# Matching a desired extinction coefficient at 193 nm within crystals of three elements

Among 11 crystals of three elements, we look for one with an extinction coefficient at 193 nm of 1.43 within 0.04. The extinction coefficient at 193 nm is calculated for one candidate at a time with BEEF-vdW in VASP. Previous calculations give the band gap of all candidates. They are shown in the following table.

```
candidate         structure  band gap (eV)
AlAgO2                 R-3m           1.47
Cu4TeSe5               I4/m           0.00
ScAgO2                 R-3m           2.16
AgAuBi8                C222           0.00
Ag4TeSe5               I4/m           0.00
ZnCN2                  R-3m           2.15
SrSiO3     cubic perovskite           2.54
SrGeO3     cubic perovskite           0.00
Au4TeSe5               I4/m           0.00
Sc2Ge2O7               C2/m           4.26
CdCN2                  R-3m           2.34
```

For crystals of three elements, earlier results link the band gap to the extinction coefficient at 193 nm. Those with a larger band gap mostly have a lower extinction coefficient at 193 nm. The search makes use of this trend.

The first candidate is AlAgO2, with an extinction coefficient at 193 nm of 0.80.

This result is too low, so the next candidate should have a smaller band gap. It is Cu4TeSe5, with a band gap of 0.00 eV, and gives 1.45.

This crystal meets the target within the tolerance. The search is complete.